Finding a crystal with a wanted surface energy among films with (11-20) faces that contain oxygen

Using SIESTA with PBE, the surface energy is calculated for one candidate at a time, to find which of 11 films with (11-20) faces that contain oxygen has a value of 0.57 J/m², within 0.05 J/m².

Earlier calculations give the mean nearest-neighbour distance for every candidate, as shown in the following table.

```
candidate        crystal structure    film  mean nearest-neighbour distance (Å)
Sr2SO(11-20)                  R-3m   3.9 Å                               2.4608
YScO3(11-20)                  P3m1   7.1 Å                               2.0741
LaCuO2(11-20)                 R-3m   5.7 Å                               1.9484
Tl2CO(11-20)                  P3m1   7.7 Å                               2.2733
LiTaO3(11-20)                  R3c  10.3 Å                               1.9098
BeO(11-20)                wurtzite  10.8 Å                               1.6175
LiNiSO(11-20)                  R3m   6.1 Å                               1.9684
ZnO(11-20)                wurtzite   6.6 Å                               1.9323
ScInCdO4(11-20)                R3m   3.5 Å                               2.0731
Ag2O(11-20)              CdI2 type  12.8 Å                               2.2969
Ti2O(11-20)              CdI2 type   8.9 Å                               2.0603
```

Earlier results for films with (11-20) faces that contain oxygen show that those with a larger mean nearest-neighbour distance mostly have a lower value of the surface energy. This was used to guide the choice of candidates.

For the first candidate, BeO(11-20), the calculated surface energy is 1.93 J/m². The value is too high. The next choice is therefore YScO3(11-20), which has a larger mean nearest-neighbour distance of 2.0741 Å, and its result is 1.28 J/m². This is too high, so the next candidate has a larger mean nearest-neighbour distance: Ag2O(11-20), with 2.2969 Å. It gives 0.95 J/m². The result lies above the target, so Sr2SO(11-20) is tried next, as its mean nearest-neighbour distance is larger (2.4608 Å). It gives 0.58 J/m². This is within the tolerance of the target, so this crystal is the one that was looked for.